The aim is a shear modulus of 132.69 GPa for InN (rock salt), within 5.00 GPa. The share of In replaced by Sc required is searched for with LAK in VASP. No settings other than 0, 25, 50, 75 and 100 % were considered in the runs.

Starting at 25 %, a value of 103.04 GPa is obtained. As the result is too low and its dependence on the setting is not yet known, 0 % is tried as a second point. It yields 96.97 GPa.

A step in the wrong direction was made, and the search therefore continues at 50 %, on the other side, giving 118.12 GPa. A straight line through the last two runs reaches the target at about 84 %. The nearest available setting, 75 %, gives 140.66 GPa. No available setting gives a value within the tolerance. The target of 132.69 GPa lies between the results for 50 % and 75 %, which are neighbours. Of these, 75 % is closer, at 140.66 GPa, and a linear estimate places the target at about 66 %.

For reference, the runs are collected below in chronological order.

```
share replaced (%)  shear modulus (GPa)
25                               103.04
0                                 96.97
50                               118.12
75                               140.66
```